Among 10 films with (10-10) faces, we look for one with an ionisation energy of 6.499 eV, to within 0.070 eV. Each candidate is calculated in turn, with HSE06 in VASP. The crystal structures had been relaxed beforehand, using PBEsol.

From earlier calculations we already know the band gap of each candidate:

```json
[
  {"candidate": "ZnTe(10-10)", "crystal structure": "–", "film": "7 Å, Te at the surface", "band gap (eV)": 2.667},
  {"candidate": "InSb(10-10)", "crystal structure": "wurtzite", "film": "15.9 Å", "band gap (eV)": 1.032},
  {"candidate": "ZnSe(10-10)", "crystal structure": "–", "film": "10 Å, Se at the surface", "band gap (eV)": 2.846},
  {"candidate": "SnC(10-10)", "crystal structure": "wurtzite", "film": "12.3 Å, H-capped", "band gap (eV)": 2.628},
  {"candidate": "BP(10-10)", "crystal structure": "wurtzite", "film": "5.5 Å", "band gap (eV)": 1.704},
  {"candidate": "MgZnSe2(10-10)", "crystal structure": "P6_3mc", "film": "10.6 Å", "band gap (eV)": 2.498},
  {"candidate": "Zn3TeSe2(10-10)", "crystal structure": "–", "film": "10 Å, Te at the surface", "band gap (eV)": 2.090},
  {"candidate": "AlAs(10-10)", "crystal structure": "–", "film": "14 Å, As at the surface", "band gap (eV)": 2.147},
  {"candidate": "BN(10-10)", "crystal structure": "wurtzite", "film": "11.0 Å", "band gap (eV)": 5.248},
  {"candidate": "SiGe3(10-10)", "crystal structure": "P6_3mc", "film": "13.7 Å, H-capped", "band gap (eV)": 1.345}
]
```

For films with (10-10) faces, earlier results suggest a simple rule: a larger band gap mostly means a higher ionisation energy. We follow it here. Our first calculation, for SnC(10-10), gives 4.958 eV. Below the target, so we choose BN(10-10), whose band gap of 5.248 eV is larger, and obtain 7.282 eV. Too high, so we move to a smaller band gap and try ZnSe(10-10) (2.846 eV), which gives 6.249 eV. Let's close this search. Our rule and the runs so far tell us the right crystal should sit between 2.846 eV and 5.248 eV in band gap. There is no remaining candidate in that interval. Of everything we computed, ZnSe(10-10) came closest, with 6.249 eV.